# Finding the pressure that gives CrReO6 (P4/mmm) a chosen lattice parameter c

At which pressure does the lattice parameter c of CrReO6 (P4/mmm) reach 7.24 Å within 0.01 Å? Determined by calculations with r2SCAN in the unnamed code. Of all settings, only 0, 2.5, 5 and 10 GPa can be used for runs.

At 0 GPa: 7.34 Å. As pressure usually shortens the lattice parameters, a value that is too high points to 2.5 GPa. That run gives 7.31 Å. By a straight line through the last two runs, the target lies at about 8.3 GPa. Run at 10 GPa, the nearest available: 7.24 Å. The search is complete after three runs, as this result lies within tolerance.

All runs, in the order made:

| pressure (GPa) | c (Å) |
|---|---|
| 0 | 7.34 |
| 2.5 | 7.31 |
| 10 | 7.24 |